Among 11 crystals of three elements, I searched for one with a band gap of 0.29 eV, within 0.06 eV. The calculations used WC in GPAW, one candidate per run. Each candidate's formation energy is known from earlier calculations, as follows:

| candidate | structure | formation energy (eV/atom) |
|---|---|---|
| CsNbO3 | P4mm | -2.5436 |
| LaAlGa | P-6m2 | -0.5876 |
| CaHfS3 | R32 | -1.7679 |
| HfSnS4 | Imma | -0.9591 |
| InAlN2 | P3m1 | -0.6199 |
| MnCo2Ge | Heusler | -0.2558 |
| TiRu2W | P4/mmm | -0.2637 |
| MgZr2Ti | P4/mmm | -0.0035 |
| Mg2PdPt | Heusler | -0.7767 |
| ZnCdSe2 | P-4m2 | -0.6061 |
| Sc3C2Cl | P-3m1 | -1.0850 |

I went by a trend seen in earlier results for crystals of three elements. Those with a higher formation energy mostly have a smaller band gap. Sc3C2Cl came first. Its band gap is 0.39 eV. The result is above the target. I moved to a crystal with a higher formation energy, HfSnS4 with -0.9591 eV/atom. It comes out at 0.32 eV. That matches the target of 0.29 eV. The search ends with this crystal, after two runs.